## A worked search: mean nearest-neighbour distance across crystals of space group Pmmm

This example shows how to search 13 crystals of space group Pmmm for a mean nearest-neighbour distance of 2.30 Å, to within 0.02 Å, by calculating the mean nearest-neighbour distance of one candidate at a time with PBEsol in VASP.

We can make use of the mean atomic mass, which is known for every candidate and given in this table.

```
candidate	mean atomic mass (u)
Al4NiCu2Ru	49.35
Al4NiCu2Pt	61.10
ZrSiGeSnO8	36.55
Sn4TeSeS2	93.19
Co2NiRuSi8	41.86
Ti2CoCu2Pt2Ru	96.62
Nb3Ru4Mo	97.37
BaMgHfTiO6	48.40
Zr2HfNbSi4	70.77
Hf3SnO8	65.18
Mn2GaPt	93.67
FeCoPdRu	80.57
ZrTaV2Si4	60.80
```

Earlier results for crystals of space group Pmmm show that those with a higher mean atomic mass mostly have a larger mean nearest-neighbour distance. We use this to guide our choice.

Our first calculation is for ZrSiGeSnO8, and it gives 1.91 Å. The result is below the target, so the next candidate should have a higher mean atomic mass. We choose Zr2HfNbSi4, with 70.77 u, and get 2.67 Å. A straight line through the last two results puts the target at a mean atomic mass of about 54.11 u. Of the crystals left, Al4NiCu2Ru comes nearest, with 49.35 u, and it gives 2.53 Å. The result is above the target, so the next candidate should have a lower mean atomic mass. We choose Co2NiRuSi8, with 41.86 u, and get 2.31 Å. That falls within the tolerance, so the search among the crystals is complete.